For a set of 12 crystals of space group R3c, a candidate with a volume per atom of 10.35 Å³, within 0.30 Å³, was sought. The calculations were performed with CP2K 2026.2 and LDA, one candidate at a time.

The table below summarizes the mean atomic mass of the candidates, which was known prior to the search.

```
candidate  mean atomic mass (u)
AlGaS3                    38.58
YGaO3                     41.33
CoBiO3                    63.18
ScAlO3                    23.99
TiMnO3                    30.16
NaBiO3                    55.99
ZrZnO3                    40.92
AlFeO3                    26.16
ScInO3                    41.55
ScGaO3                    32.54
Zr3CN                     59.94
LaBiO3                    79.18
```

Among crystals of space group R3c, a higher mean atomic mass has been found in earlier results to go mostly with a larger volume per atom, and the selection was guided accordingly.

The calculation for Zr3CN, chosen as the first candidate, yielded 14.26 Å³. The result lay above the target. Accordingly, a candidate with a lower mean atomic mass was selected, namely ScGaO3 (32.54 u), which gave 10.36 Å³. With this value, the crystal sought was found, and no further candidates were examined.